# Searching films that contain antimony for a wanted value of electron affinity

Using PBE in PySCF, we calculated the electron affinity of one candidate at a time, looking among 10 films that contain antimony for a value of 3.80 eV within 0.02 eV. The calculations started from structures that had been relaxed with PBEsol. Earlier calculations had given the band gap for every candidate. These values are collected in the following table.

| candidate | crystal structure | film | band gap (eV) |
|---|---|---|---|
| Al4BSb5(100) | Imm2 | 4.2 Å | 1.3 |
| Al5Sb3As2(100) | I-4m2 | 4.2 Å | 1.3 |
| In2SbAs(110) | – | 9 Å, Sb at the surface | 0.7 |
| LaSbTe(100) | – | 9 Å, Te at the surface | 0.2 |
| AlInSbP(11-20) | R3m | 8.4 Å | 0.9 |
| LaSb(110) | rock salt | 4.6 Å | 0.7 |
| Sb4Te3Se3(110) | P-1 | 14.0 Å | 0.4 |
| TaGe2Sb(11-20) | R3m | 3.7 Å | 0.5 |
| In3SbP2(010) | Imm2 | 12.9 Å | 0.5 |
| AlIn2Sb2P(010) | Imm2 | 11.0 Å | 0.3 |

For films that contain antimony, earlier results indicated that a larger band gap mostly went with a smaller electron affinity. We used this to choose among the candidates. For the first candidate, Sb4Te3Se3(110), the calculation gave 4.54 eV. The last value exceeded the target, so Al4BSb5(100), with its larger band gap of 1.3 eV, was calculated next, giving 3.81 eV. This crystal met the target within the tolerance, and the search ended after two runs.